**The biaxial strain in its plane that gives BiSb3Te6 (single layer) a chosen film height**

At which biaxial strain in its plane does the film height of BiSb3Te6 (single layer) reach 7.32 Å? A deviation of 0.01 Å is allowed. The runs use PBE in GPAW 26.7.0. The settings at which a calculation may be performed are restricted to 0, +1, +2 and +3 %.

The search begins at +1 %. There the value is 7.39 Å. The value is too high. With one run, the direction is open. A second run at +3 % yields 7.24 Å. A straight line through the last two runs reaches the target at about +1.9 %. The nearest available setting is +2 %. It gives 7.32 Å. The target is met within the tolerance. That ends the search after three runs.